Among 11 crystals of the CsCl type, I searched for one with a mean nearest-neighbour distance within 0.0300 Å of 3.2897 Å, calculating the candidates one at a time with PET-OMat-S in UPET. The table below gives the known mean atomic mass of every candidate.

| candidate | mean atomic mass (u) |
|---|---|
| CoMo | 77.44 |
| AlRu | 64.03 |
| YCd | 100.66 |
| ZnCo | 62.16 |
| ZrRh | 97.07 |
| LaAg | 123.39 |
| MnAl | 40.96 |
| NbV | 71.92 |
| TiNb | 70.39 |
| LiAg | 57.41 |
| CuRh | 83.23 |

For crystals of the CsCl type, earlier results indicate that a higher mean atomic mass mostly goes with a larger mean nearest-neighbour distance, and I chose the candidates with this in mind.

1. For the first candidate, MnAl, the mean nearest-neighbour distance is 2.5430 Å.
2. Since the result is too low, the next candidate has a higher mean atomic mass. I chose YCd (100.66 u), which gives 3.2489 Å.
3. The result lies below the target, so the next candidate was LaAg, with a higher mean atomic mass of 123.39 u. Its result is 3.3209 Å.

I made three runs in total and did not find the crystal I was looking for. By the rule behind the search and the values obtained, its mean atomic mass should lie between 100.66 u and 123.39 u. None of the candidates left untried falls in that window. The nearest value came from LaAg, with 3.3209 Å.